Calculations with PBE, performed in Quantum ESPRESSO, are used to locate the share of Pd replaced by Rh at which Pd (fcc) has a density of 11.53 g/cm³, within 0.03 g/cm³. Calculations are available only at the following settings: 0, 25, 50, 75 and 100 %.

The first run, at 75 %, gives 11.96 g/cm³. The result is too high. To learn which way the value moves, a second calculation is made at 25 %, which returns 11.67 g/cm³. The two latest results, joined by a straight line, suggest about 1 %. At 0 %, the closest available value, the calculation gives 11.52 g/cm³. This meets the target within the tolerance, and three runs were needed in all.